# Which of the crystals that contain oxygen has the wanted band gap

Which of 10 crystals that contain oxygen gives a band gap of 3.101 eV? We accept results within 0.100 eV. Calculations use WC in SIESTA, one candidate at a time.

The table below shows the formation energy for each candidate. These values come from earlier calculations.

| candidate | structure | formation energy (eV/atom) |
|---|---|---|
| ZrTiO4 | I4_1/a | −3.3992 |
| Sr2MgB2O6 | C2/m | −2.9586 |
| Na2TiWO6 | P4/mmm | −2.5777 |
| Cu7AgO4 | R-3m | −0.3614 |
| Mg2Ge3Sn3O8 | Pm | −1.5467 |
| PbO2 | rutile | −0.7983 |
| MgO | P6_3/mmc | −2.7792 |
| MgSc4HfIn2O12 | C2 | −2.8906 |
| Y2Si3N4O3 | P-42_1m | −2.3209 |
| MgMn4O8 | R-3m | −2.0191 |

The choice is guided by earlier results for crystals that contain oxygen. They show that a higher formation energy mostly comes with a smaller band gap.

The search begins with Cu7AgO4, which gives 0.409 eV.

The value falls short. MgMn4O8 has a lower formation energy, namely −2.0191 eV/atom. We calculate it and get 0.000 eV.

Against expectation, MgMn4O8 lands further from the target. Other factors besides the formation energy play a role. Since the value is too low, we look for a lower formation energy. Sr2MgB2O6 has −2.9586 eV/atom. It gives 4.664 eV.

From a linear estimate, the target sits at a formation energy of about −2.6438 eV/atom. Na2TiWO6 (−2.5777 eV/atom) is the closest candidate left. We get 0.000 eV.

The last two results suggest, by a straight line, a formation energy of about −2.8310 eV/atom. Among those left, MgO is nearest with −2.7792 eV/atom. It yields 3.144 eV.

The result is close enough to the target. So this crystal is the one we wanted.